One at a time, candidates from 14 germanium-doped crystals are calculated with LDA in VASP, until one shows a substitution energy of 1.49 eV within 0.20 eV. Earlier calculations provide the change in volume per atom for all candidates, shown in the table.

```
candidate,crystal structure,defect,change in volume (%)
Ag2SiTeO6,R3,"Ge-doped, cell of 40 atoms",1.075
AlInSbAs,P3m1,"Ge-doped, cell of 36 atoms",-1.514
Hf2Ru2AsP,P-6,"Ge-doped, cell of 36 atoms",0.090
In2S3,R-3c,"Ge-doped, cell of 30 atoms",-0.640
Ga3As2N,P3m1,"Ge-doped, cell of 24 atoms",-0.233
CeOs4P12,Im-3,"Ge-doped, cell of 34 atoms",0.673
LiAsO3,R-3,"Ge-doped, cell of 40 atoms",0.131
SnPbBi2O6,R3,"Ge-doped, cell of 40 atoms",-0.287
InAlSb2,R3m,"Ge-doped, cell of 28 atoms",0.757
AlN,wurtzite,"Ge-doped, cell of 36 atoms",1.561
CsAlO2,Fd-3m,"Ge-doped, cell of 32 atoms",2.544
Mg2AlGa3O8,Imm2,"Ge-doped, cell of 28 atoms",1.633
TiMoSi2,Pmm2,"Ge-doped, cell of 32 atoms",0.456
MgAl2InSi2,Pmn2_1,"Ge-doped, cell of 24 atoms",0.621
```

In earlier results for germanium-doped crystals, change in volume per atom and substitution energy have mostly risen together, a larger change in volume per atom going with a higher substitution energy. This helps decide which candidate to try.

1. For the first candidate, Ge-doped AlInSbAs, the result is 0.20 eV.
2. The value falls short of the target. Next is Ge-doped In2S3, which has a larger change in volume per atom (-0.640 %), and it gives 1.31 eV.

This is the crystal the search was looking for, found after two runs.